We seek the pressure at which MgZn3O4 (Pm) attains a lattice parameter a of 5.0440 Å to within 0.0090 Å, determining it through rigid-ion Morse calculations in LAMMPS. It should be kept in mind that the available settings are limited to 0, 2, 4 and 6 GPa.

The opening run is made at 0 GPa and returns 5.0999 Å.

The result so far was too high, and since pressure usually shortens the lattice parameters, the next run used 2 GPa, which gave 5.0617 Å.

The last step went in the right direction but not far enough, so the next run is made further on, at 4 GPa, giving 5.0165 Å.

The search thus closed without success. Between the adjacent settings 2 GPa and 4 GPa the result passes through the target of 5.0440 Å, yet neither of them lies within the tolerance. The nearer is 2 GPa, which gives 5.0617 Å, and linear interpolation between the two results points to a setting of about 2.8 GPa.